This section seeks the pressure at which MgTiO3 (R-3) attains a band gap of 6.077 eV, to within 0.007 eV, using PBE0 as implemented in VASP 6.6.1. Structural relaxation had been performed earlier with PBEsol, and the resulting crystal structures were used as they were. Calculations are available only at 0, 3, 6 and 9 GPa, so the answer can be given only in terms of these settings.

A first calculation at 0 GPa gives a value of 6.005 eV. With the first run at one end of the range producing a value that was too low, only settings lying on one side were left to examine. Of these, 3 GPa came next, and the result was 6.039 eV. A linear estimate based on the last two runs puts the target near 6.4 GPa. Since the closest setting available is 6 GPa, the run is made there, with a result of 6.064 eV. This is closer to the target but still short of it, and the search therefore continues in the same direction at 9 GPa, which yields 6.098 eV. The search ends without a setting that meets the tolerance. The target of 6.077 eV lies between the results at the neighbouring settings 6 GPa and 9 GPa, yet neither comes close enough, the nearer being 6 GPa with 6.064 eV. A straight line between the two results would reach the target at about 7.1 GPa.